This search covers 14 crystals that contain strontium. We seek a formation energy of −0.86 eV/atom within 0.09 eV/atom. Each candidate is calculated in turn with SevenNet-0 in SevenNet. Earlier calculations provide the following values of volume per atom.

```
candidate    structure  volume per atom (Å³)
Sr2Bi           I4/mmm                  40.3
Sr2NbSbO6         Pmm2                  16.6
SrSbBr            Fmmm                  34.6
BaSrZrNbO6        Pmmm                  14.5
Sr3SbAs          Pm-3m                  40.2
KSrSiO3F         P-6m2                  19.0
Ba3SrNb2O9       P-3m1                  16.4
Sr4Hf3NbO12        P-1                  13.8
Sr2TiN2F2       I4/mmm                  15.1
SrCaTaGaO6         I-4                  12.3
BaSrHfTiO6        Pmm2                  13.8
SrTiO3        P6_3/mmc                  12.7
SrZr2PbO6        I-42m                  14.5
SrTi2PbO6         Imm2                  12.7
```

In earlier results for crystals that contain strontium, a higher formation energy mostly comes with a larger volume per atom. Candidates are chosen with this in mind.

The first candidate is BaSrZrNbO6. Its formation energy comes out at −3.00 eV/atom.

Below the target, the search moves to a larger volume per atom and takes Sr2Bi (40.3 Å³). This gives −0.79 eV/atom.

This crystal is the one sought, and the search stops.